## On the biaxial strain in the (110) plane required for a given minimum direct gap of Ta2Cd2O7 (Fd-3m)

This problem asks for the biaxial strain in the (110) plane that brings the minimum direct gap of Ta2Cd2O7 (Fd-3m) to 2.258 eV, within 0.020 eV. Each run is a PBEsol calculation in VASP 6.6.1. Only the settings 0, +1.5, +3 and +4.5 % are available for the runs.

A first run is made at 0 %. It gives 2.379 eV.

The first run, at the extreme setting, gave a value that was too high, which leaves only one direction open. The run at +3 % comes next and yields 2.131 eV.

Drawing a straight line through the last two points puts the target near +1.5 %. The next run is therefore made at +1.5 %, the nearest available setting, and gives 2.256 eV.

The result agrees with the target of 2.258 eV within the tolerance, so the search is complete after three runs.